### Search over biaxial strain in the (100) plane for a wanted volume per atom of SiGeSnN4 (Pm)

What biaxial strain in the (100) plane brings the volume per atom of SiGeSnN4 (Pm) to 12.9 Å³, within 0.1 Å³? This was settled by calculations with PBEsol, using VASP 6.6.1. Calculations are restricted to the settings -3.6, -2.4, -1.2 and 0 %, and no others can be run.

A value of 12.6 Å³ was obtained from the first run, at −2.4 %. So far the value is too low. The next setting, 0 %, was picked on the side indicated by the fact that stretching a crystal usually gives it more volume, and it gave 12.9 Å³. The tolerance is met by this value, so the search was concluded.